A prescribed density for Mn2NiSnO6 (R3) and the biaxial strain in the (0001) plane required to reach it

The aim is to find the biaxial strain in the (0001) plane that brings the density of Mn2NiSnO6 (R3) to 5.967 g/cm³, within 0.010 g/cm³. This is done by a sequence of calculations with PBE in VASP. The settings open to calculation are restricted to -1.5, 0, +1.5 and +3 %.

The search is begun at 0 %, where 5.885 g/cm³ is obtained. Because the current result is too low and stretching a crystal usually lowers its density, the search proceeds to -1.5 %. The value found there is 5.968 g/cm³. This value lies within the tolerance of the target, so the search is concluded after two runs.